# Selecting among films with (11-20) faces by ionisation energy

This section identifies which of 14 films with (11-20) faces reaches an ionisation energy of 6.07 eV to within 0.05 eV. Each candidate is calculated in turn with r2SCAN+rVV10 in VASP. Prior to these calculations, the structures were relaxed with PBE. The band gap of each candidate is known from earlier calculations and is listed below.

| candidate | crystal structure | film | band gap (eV) |
|---|---|---|---|
| BaCO3(11-20) | R3m | 10.8 Å | 4.5 |
| ZnAlInS4(11-20) | R3m | 9.9 Å | 1.7 |
| MgZnO2(11-20) | P3m1 | 9.9 Å | 2.5 |
| Al3GaSb3As(11-20) | R3m | 6.5 Å | 0.3 |
| ZnSnAs2(11-20) | P3m1 | 8.4 Å | 0.7 |
| Ge3Sn(11-20) | R3m | 4.2 Å, H-capped | 1.8 |
| Mg2BeCd2Te5(11-20) | R3m | 4.5 Å | 2.9 |
| Zr2Rh2BiSb(11-20) | R3m | 9.0 Å | 0.3 |
| MgZnTe2(11-20) | P3m1 | 4.5 Å | 3.2 |
| GaAlN2(11-20) | P3m1 | 7.9 Å | 2.4 |
| InSb(11-20) | wurtzite | 11.7 Å | 0.9 |
| Pb2SeS(11-20) | R-3m | 8.6 Å | 1.5 |
| GaAlSb2(11-20) | P3m1 | 11.0 Å | 1.1 |
| SnPbSeS(11-20) | R3m | 8.5 Å | 1.2 |

The choice of candidates follows a trend from earlier results for films with (11-20) faces: a larger band gap mostly comes with a higher ionisation energy. The calculation begins with GaAlN2(11-20) and yields 5.94 eV. Since the result falls short of the target, the next candidate has a larger band gap. This is MgZnO2(11-20) (2.5 eV), which gives 6.01 eV. Being below the target, the result calls for a larger band gap. The next candidate, Mg2BeCd2Te5(11-20) at 2.9 eV, gives 6.02 eV. This crystal is therefore the one sought, found after three runs.